Among 15 crystals of space group P2_1/m, which has a density of 10.090 g/cm³, within 0.300 g/cm³? To find out, we calculated the density of one candidate at a time with PET-OMAD-S in UPET.

Before the search, the mean atomic mass of each candidate was already available. It is listed below.

| candidate | mean atomic mass (u) |
|---|---|
| Al6Se7 | 55 |
| BaCSNCl | 46 |
| Ge3Sn | 84 |
| LuTa3O9 | 66 |
| SiGe3 | 61 |
| NaScTeS | 57 |
| ZrHfSi2 | 81 |
| MoSiGe | 66 |
| In6Te7 | 122 |
| RbGeCl3 | 53 |
| NiPdGe2 | 78 |
| NiPdSi2 | 55 |
| Ag2PdSn | 110 |
| Cu2PdSn | 88 |
| Si3C | 24 |

Among crystals of space group P2_1/m, a higher mean atomic mass mostly goes with a higher density, according to earlier results. This guides which candidate to try next. Starting with NiPdGe2, we obtain a density of 8.882 g/cm³. The value lies below the target. A crystal with a higher mean atomic mass is therefore next: Cu2PdSn, whose mean atomic mass is 88 u. It gives 10.118 g/cm³. This crystal is the one we were looking for, and the search ends here.